Matching a desired longitudinal speed of sound within crystals of space group P4/mmm

Among 13 crystals of space group P4/mmm, the one with a longitudinal speed of sound of 8.42 km/s, within 0.20 km/s, was sought. The longitudinal speed of sound was calculated for one candidate at a time with PBEsol in VASP. Earlier calculations have provided the volume per atom for each candidate. These values are given below.

| candidate | volume per atom (Å³) |
|---|---|
| MgPd | 15.486 |
| YMg2SbC | 19.181 |
| Na2HI | 27.014 |
| CaMgO2 | 11.763 |
| ZrSiC2 | 11.144 |
| NbSeF2 | 20.239 |
| Al2RhIr | 13.260 |
| NbSF2 | 19.195 |
| SrCuO2 | 13.015 |
| KLiI2 | 35.824 |
| NbTeF2 | 21.978 |
| ZrNbCN | 11.434 |
| HfTa3C4 | 11.231 |

For crystals of space group P4/mmm, earlier results indicate that the longitudinal speed of sound is mostly lower where the volume per atom is larger. This was taken into account when the candidates were chosen.

The search was begun with KLiI2, for which 2.74 km/s was obtained. A crystal with a smaller volume per atom was needed after this low value, and SrCuO2, at 13.015 Å³, was calculated, giving 6.08 km/s. As the value fell short of the target, ZrSiC2, whose volume per atom is smaller at 11.144 Å³, was calculated next and gave 8.47 km/s. The target is met by ZrSiC2, at 8.47 km/s.